The Debye temperature of 11 crystals that contain germanium is to be calculated with SevenNet-0 in SevenNet, one candidate at a time, until one meets 280.38 K within 20.00 K. The candidates and their mean nearest-neighbour distances, known from earlier calculations, are listed below.

| candidate | structure | mean nearest-neighbour distance (Å) |
|---|---|---|
| Hf2GeN4 | Pm | 1.959 |
| NiPtSiGe | Pmn2_1 | 2.394 |
| Sr5CaGeSnO2 | Amm2 | 2.691 |
| GePb3Se4 | P4/mmm | 2.980 |
| VGeO4 | P-42_1m | 1.918 |
| Zr3Ge3N8 | R3 | 1.916 |
| Si9Ge | I-4 | 2.370 |
| Ti2PdRuGe4 | Pm | 2.580 |
| ScNi2Ge2 | I4/mmm | 2.470 |
| SiGe3N4O2 | P1 | 1.744 |
| ZrGeO4 | Cmmm | 1.956 |

For crystals that contain germanium, earlier results indicate that the Debye temperature is mostly lower where the mean nearest-neighbour distance is larger, and the search made use of this. The search starts with Si9Ge, for which the Debye temperature is 507.37 K. To bring the result down, we choose a crystal with a larger mean nearest-neighbour distance, GePb3Se4 at 2.980 Å, which gives 192.18 K. A linear estimate from the last two results places the target near a mean nearest-neighbour distance of 2.809 Å, so we take Sr5CaGeSnO2, the closest remaining candidate at 2.691 Å, which yields 251.31 K. A straight line through the last two results puts the target at a mean nearest-neighbour distance of about 2.549 Å. Of the remaining candidates, Ti2PdRuGe4 comes closest (2.580 Å), and it gives 277.24 K. Its value matches the target of 280.38 K within the tolerance, so this crystal is the one the search was looking for.